This search looked for the biaxial strain in the (100) plane that brought the strain normal to the plane of BaCaMn2Bi4 (P4mm) to -0.84 %, with a tolerance of 0.20 %, using SevenNet-l3i5 in SevenNet 0.13.0. Only the settings -2, -1, +1 and +2 % were available for the runs.

The search began at -1 %, which gave 0.79 %. The current value was too high, and a crystal that is stretched in a plane usually gets thinner across it. Accordingly, +2 % was chosen as the next setting. Its run gave -1.64 %. A straight line through the last two runs reached the target at about +1.0 %. The nearest setting available was +1 %, which gave -0.82 %. With the result within the tolerance around the target of -0.84 %, the search was complete after three runs.